ScAl3N4 (Pm-3m): finding the pressure that gives a target maximum zone-centre phonon frequency without LO shift

This study searches for the pressure that brings the maximum zone-centre phonon frequency without LO shift of ScAl3N4 (Pm-3m) to 742 cm⁻¹, to within 2 cm⁻¹, using PW91 calculations in VASP 6.6.1. Only the settings 0, 4, 8 and 12 GPa were available for the runs.

Starting from 4 GPa, the first result is 710 cm⁻¹. The result falls short of the target, and one run is not enough to tell which way to go. At 8 GPa, the second run yields 727 cm⁻¹. From the last two runs, a linear estimate puts the target at about 11.5 GPa. The closest setting available is 12 GPa, and there the result is 743 cm⁻¹. The value is close enough to the target, and the search ends after three runs.